Screening crystals that contain scandium for a wanted value of effective electron mass

I search 9 crystals that contain scandium for an effective electron mass of 0.45 mₑ, allowing 0.01 mₑ. One candidate at a time, I compute the effective electron mass with PBE in CP2K 2026.2. I did not relax the structures again, as this had been done beforehand with PBEsol.

The table below shows the band gap for every candidate, taken from earlier calculations.

\begin{tabular}{lr}
\hline
candidate & band gap (eV) \\
\hline
Sc2GaIn3N6 (Cm) & 1.37 \\
ScGa3O6 (R3) & 3.32 \\
LaScPbO4 (I4mm) & 2.09 \\
La2ScAlO6 (P4/mmm) & 2.80 \\
ScIn2N3 (P-3m1) & 1.21 \\
Sc4GaN5 (C2/m) & 0.42 \\
ScTaGe2O6 (P4/mmm) & 0.81 \\
Mg3ScGaO6 (R3m) & 2.68 \\
ScGaO3 (R32) & 3.90 \\
\hline
\end{tabular}

I choose using a trend from earlier results for crystals that contain scandium: where the band gap is larger, the effective electron mass is mostly larger as well.

For ScIn2N3, my first candidate, I obtain 0.16 mₑ. To bring the value up I need a larger band gap, so I calculate ScGaO3 (3.90 eV) and find 0.45 mₑ. That matches the target of 0.45 mₑ within the tolerance, so I stop here.